The question here is what pressure brings the volume per atom of Ti4CN3 (Pmmm) to 9.34 Å³, within 0.02 Å³. Runs with r2SCAN in the unnamed code are used to find it. Within this data set, results can only be looked up at 0, 3, 6, 9 and 12 GPa.

Starting at 0 GPa, the calculation gives 9.63 Å³. The value so far is too high. Since pressure lowers the volume per atom, the next run uses 3 GPa, which gives 9.53 Å³. From a straight line through the last two points, the target lies at about 8.7 GPa. The run at 9 GPa, which is closest to that, gives 9.35 Å³. That lies close enough to the target of 9.34 Å³, so no further runs are needed.

The following table gives each of these runs in turn, in the same order as they were carried out.

```
pressure (GPa)	volume per atom (Å³)
0	9.63
3	9.53
9	9.35
```